## Density of states near the Fermi level among crystals that contain lithium

Goal: among 10 crystals that contain lithium, find one with a density of states near the Fermi level of 0.157 states/eV per atom, within 0.020 states/eV per atom. Density of states near the Fermi level is calculated one candidate at a time with rev-vdW-DF2 in VASP. For each candidate, mean nearest-neighbour distance is already known from earlier calculations:

<table>
<tr><th>candidate</th><th>structure</th><th>mean nearest-neighbour distance (Å)</th></tr>
<tr><td>LiSn2C4</td><td>Amm2</td><td>1.79</td></tr>
<tr><td>LiTaAuBr6</td><td>R3</td><td>2.58</td></tr>
<tr><td>Li2MgCuF6</td><td>P4/mmm</td><td>2.11</td></tr>
<tr><td>LiCd2P2</td><td>I4/mmm</td><td>2.69</td></tr>
<tr><td>LiFeH4</td><td>Cmmm</td><td>1.64</td></tr>
<tr><td>Li2SnPbS5</td><td>P3m1</td><td>2.58</td></tr>
<tr><td>LiAl3</td><td>Cu3Au type</td><td>2.84</td></tr>
<tr><td>LiCu2P2</td><td>I4/mmm</td><td>2.38</td></tr>
<tr><td>LiTaAuI6</td><td>R3</td><td>2.75</td></tr>
<tr><td>LiIn2Sn</td><td>Heusler</td><td>3.20</td></tr>
</table>

Earlier results on crystals that contain lithium show a trend: where mean nearest-neighbour distance is larger, density of states near the Fermi level is mostly higher. Candidates are chosen with this in mind.

1. First candidate: LiIn2Sn. Density of states near the Fermi level: 0.646 states/eV per atom.
2. The result is above target, so Li2MgCuF6, with a smaller mean nearest-neighbour distance of 2.11 Å, is next. It gives 0.162 states/eV per atom.

This crystal is the one the search was looking for.